I want to find which of the 10 crystals of space group P3m1 reaches a maximum zone-centre phonon frequency without LO shift of 823.2 cm⁻¹, within 30.0 cm⁻¹. To answer this I calculate one candidate at a time with PET-MAD-S 1.6 in UPET. The table below gives the known mean atomic mass of each candidate.

| candidate | mean atomic mass (u) |
|---|---|
| LiAlS2 | 25 |
| Al5BP2N4 | 22 |
| SnPb2TeS2 | 121 |
| Be2Cd2HgSe5 | 84 |
| CdSnPbTe3 | 137 |
| Si11Ge | 32 |
| MoSi3C4 | 29 |
| MgGeSe2 | 64 |
| Si7C | 26 |
| Na2AuBr2Cl | 73 |

Earlier results for crystals of space group P3m1 show that those with a higher mean atomic mass mostly have a lower maximum zone-centre phonon frequency without LO shift. This relation guides the choice among the candidates.

The first calculation, for Na2AuBr2Cl, gives a maximum zone-centre phonon frequency without LO shift of 209.2 cm⁻¹.

That is too low, so the next candidate should have a lower mean atomic mass. I chose LiAlS2, whose mean atomic mass is 25 u. It gives 582.1 cm⁻¹.

Since the result is below the target, I picked a crystal with a lower mean atomic mass: Al5BP2N4, at 22 u. It gives 834.3 cm⁻¹.

The result meets the target value 823.2 cm⁻¹, so this is the crystal I was looking for.